Sheets that contain bromine: identification of a crystal with a target ionisation energy

This section searches 12 sheets that contain bromine for an ionisation energy of 6.10 eV, within 0.08 eV. Calculations are done individually with GPAW 26.7.0, using PBE+D3(BJ).

Values of band gap for each candidate, from earlier calculations, are listed below.

| candidate | form | band gap (eV) |
|---|---|---|
| NbSe2Br2 | 2 layers | 0.950 |
| GaAgBr4 | 2 layers | 1.230 |
| HfBrN | 2 layers | 2.121 |
| CdHgBr4 | single layer | 2.313 |
| BiSbBr6 | single layer | 2.571 |
| CuTeBr | 2 layers | 0.920 |
| Re3Te2Se2Br | single layer | 0.731 |
| MgBr2 | 2 layers | 4.699 |
| ZrBrN | turned 180°, Br over N | 1.558 |
| Bi2BrClO2 | 2 layers | 2.377 |
| NbInP2Br2 | single layer | 0.426 |
| GaSBr | single layer | 1.410 |

Earlier results for sheets that contain bromine show that those with a larger band gap mostly have a higher ionisation energy. This guides the choice of candidates. The search starts with CuTeBr, which gives 5.12 eV. Since the value is below the target, Bi2BrClO2 is chosen next for its larger band gap of 2.377 eV. It yields 7.21 eV. A straight line through the last two results puts the target at a band gap of about 1.603 eV. Of the remaining candidates, ZrBrN comes nearest (1.558 eV), and it gives 6.17 eV. With 6.17 eV, ZrBrN meets the target. No further candidates are calculated.